The question addressed here is which biaxial strain in the (0001) plane gives TaNbC (P3m1) an in-plane stress of 3.01 GPa, to within 0.60 GPa. Runs are carried out with PET-MAD-S 1.6 in UPET 0.3.1. Only the settings -1.5, -0.75, +0.75 and +1.5 % are available for these runs.

The first run, at -1.5 %, gives -6.62 GPa.

It is known that more stretching needs more tensile stress. With the present value too low, the search therefore moves to -0.75 %, which returns -3.23 GPa.

The last two points, joined by a straight line, meet the target at around +0.63 %. Taking the nearest available setting, +0.75 %, the result is 3.09 GPa.

The target is reached to within tolerance, and the search ends.